The aim is to find the biaxial strain in the (001) plane that brings the effective hole mass of TiGeO4 (P-42_1m) to 1.64 mₑ, to within 0.01 mₑ. Each run is a calculation with PBE in VASP 6.6.1. Calculations are available only at -1.6, -0.8, 0, +0.8 and +1.6 %.

Starting at +1.6 %, the result is 1.90 mₑ. The search began at the end of the range of settings, where the result came out too high. This leaves settings on one side only. With 0 % the calculation gives 1.73 mₑ. By a linear estimate from the last two runs, the target lies at about -0.85 %. The closest setting that can be used is -0.8 %, and it gives 1.68 mₑ. On a straight line through the last two runs, the target falls at roughly -1.44 %. The next run is therefore at -1.6 %, which gives 1.64 mₑ. This meets the target of 1.64 mₑ within the tolerance, which ends the search.